Calculations with PBEsol, run in ABINIT, can tell us at which pressure the minimum optical phonon frequency of MoC (WC type) comes to 561 cm⁻¹, within a tolerance of 2 cm⁻¹. Only the following settings can be computed: 0, 2.5, 5 and 10 GPa.

A first calculation at 0 GPa yields 553 cm⁻¹.

The first run already used a setting at one end of the available range, and its result came out too low. That leaves only settings on one side to try, so the next run uses 5 GPa. It gives 570 cm⁻¹.

The last two points, joined by a straight line, suggest about 2.4 GPa. So the next run is at 2.5 GPa, the nearest setting, with a result of 562 cm⁻¹.

The value now falls within the accepted range around the target, so the search is complete after three runs.

Here are the same runs again, set out in a table in the sequence in which they were done.

```
pressure (GPa)  min. optical phonon at Γ (cm⁻¹)
0                                           553
5                                           570
2.5                                         562
```